For W2Mo (CdI2 type), the aim is to find the biaxial strain in the (0001) plane at which the Fermi velocity comes to 8.53 ×10⁵ m/s within 0.03 ×10⁵ m/s. Calculations with SCAN, carried out in GPAW 26.7.0, settle the matter. The geometries on which these values rest were obtained earlier by relaxation with PBEsol. Only the settings -1.5, 0, +1.5 and +3 % are open to calculation, which means that the value in question has to be located within this fixed set.

We begin at +1.5 %, where the calculation gives 8.31 ×10⁵ m/s. This is too low, and since a single run does not show which way to go, a second run is made at -1.5 %. It gives 8.62 ×10⁵ m/s. A linear estimate from the last two results places the target at about -0.6 %, so the next run is made at 0 %, the closest setting available, and gives 8.54 ×10⁵ m/s. The result falls within the tolerance of the target, and the search is complete after three runs.